Selecting a crystal by band gap from crystals of three elements

The task is to find, among 15 crystals of three elements, one with a band gap of 8.35 eV within 0.20 eV. Candidates are calculated one by one with GLLB-SC in GPAW 26.7.0. All structures come from an earlier relaxation with PBE. The mean atomic mass of each candidate is already known:

| candidate | structure | mean atomic mass (u) |
|---|---|---|
| Ga2CS | R3m | 46 |
| ZrHfO4 | P-4m2 | 56 |
| CaBi2O4 | spinel | 75 |
| MgZnF4 | P-42_1m | 28 |
| Si2PbC3 | Imm2 | 50 |
| GaInO3 | R3c | 47 |
| Mg3ZnTe4 | P-43m | 81 |
| MgGa2O4 | spinel | 33 |
| CaPbTe2 | P4/mmm | 126 |
| MgZn2O3 | Imm2 | 34 |
| MgSn2O3 | P2_1/m | 52 |
| LiYO2 | P2_1/c | 32 |
| SrSnSe2 | P4/mmm | 91 |
| SrZrO3 | Amm2 | 45 |
| HfTiO4 | I-4m2 | 48 |

Among crystals of three elements, a higher mean atomic mass has mostly gone with a smaller band gap in earlier results, and the search uses this as a guide.

1. For the first candidate, LiYO2, the band gap comes out as 7.65 eV.
2. The value is too low. With a lower mean atomic mass of 28 u, MgZnF4 is next and gives 8.43 eV.

This crystal meets the target of 8.35 eV within the tolerance and is the one that was looked for.